Which pressure gives Co2PtMo (I4/mmm) a change in volume per atom of -3.94 %, to within 0.10 %? Runs with PET-OMat-S in UPET settle the question. For this task, you pick your runs from 2.5, 5, 7.5 and 10 GPa and from nothing else.

Run one uses 7.5 GPa and returns -3.07 %. That is too high, and one run does not show which way to go, so the second run uses 2.5 GPa. It gives -1.06 %. The last two runs, joined by a straight line, suggest about 9.7 GPa. The closest available choice is 10 GPa, and it yields -4.00 %. The value is within the tolerance, and the search ends after three runs.